Screening films that contain scandium for a target band gap

This search covers 10 films that contain scandium, and the aim is a band gap of 1.130 eV within 0.100 eV. Candidates are calculated one by one with PBE in the unnamed code.

Listed below is the mean nearest-neighbour distance of every candidate, as obtained in earlier calculations.

| candidate | crystal structure | film | mean nearest-neighbour distance (Å) |
|---|---|---|---|
| YScAlInN4(010) | Cm | 3.5 Å | 1.9281 |
| ScPO4(100) | I-4 | 11.4 Å | 1.6052 |
| Y2Sc2InN5(100) | C2/m | 14.4 Å | 2.2110 |
| Sc2Nb2AgAu(010) | Cm | 4.5 Å | 2.8006 |
| La2ScFeO6(11-20) | P-6m2 | 7.6 Å | 2.0206 |
| YScIn2N4(11-20) | – | 7 Å, Y at the surface | 2.1158 |
| ScAl2InO6(001) | P2_1/c | 7.7 Å | 1.8532 |
| YSc3Al2In3N9(010) | – | 7 Å, Al at the surface | 2.1727 |
| ScAlO3(11-20) | R3c | 7.7 Å | 1.8859 |
| Sc3GaN4(100) | I4/mmm | 6.7 Å | 2.1749 |

For films that contain scandium, earlier results point to a link: a larger mean nearest-neighbour distance usually comes with a smaller band gap. The search uses this as a guide. The search opens with Sc2Nb2AgAu(010), which gives 0.000 eV. Since the result is below the target, the next candidate has a smaller mean nearest-neighbour distance. The choice is Y2Sc2InN5(100) (2.2110 Å), which gives 0.000 eV. This is too low, so a crystal with a smaller mean nearest-neighbour distance is next: ScAlO3(11-20), with 1.8859 Å. It gives 3.736 eV. Linear estimation from the last two results suggests a mean nearest-neighbour distance of about 2.1127 Å. With 2.1158 Å, YScIn2N4(11-20) is the nearest candidate left. It yields 1.157 eV. This crystal is the one the search was looking for, found after four runs.